## Target in-plane stress of W4Se3S5 (Pm): scan over biaxial strain in the (001) plane

This search looked for the biaxial strain in the (001) plane at which W4Se3S5 (Pm) had an in-plane stress of 1.44 GPa, within 0.30 GPa. All runs used PET-OMAD-S+D3(BJ) in UPET 0.3.1. Runs could be carried out only at -1, -0.5, +0.5 and +1 %.

The first run, at -1 %, gave -3.08 GPa.

So far the value had been too low. It is established that more stretching needs more tensile stress, so -0.5 % was chosen for the next run, and it gave -1.52 GPa.

A straight line through the last two runs reached the target at about +0.45 %. The nearest available setting was +0.5 %, which gave 1.45 GPa.

This was close enough to the target, and we stopped the search at that point.